The question is at which pressure the volume per atom of GaAl3N4 (Pm-3m) reaches 8.45 Å³, within 0.02 Å³. Calculations with PBEsol in VASP 6.6.1 answer it. The set of accessible settings is limited to 0, 4, 8 and 16 GPa.

At 0 GPa, the first run gives 8.58 Å³. The last result was too high. It follows from physics that pressure lowers the volume per atom. The search accordingly proceeds to 8 GPa. The run gives 8.33 Å³.

The last two results define a straight line. It meets the target near 4.2 GPa. The next run is at 4 GPa, the nearest available setting, and gives 8.45 Å³. This value is within the tolerance around the target of 8.45 Å³. The search is complete after three runs.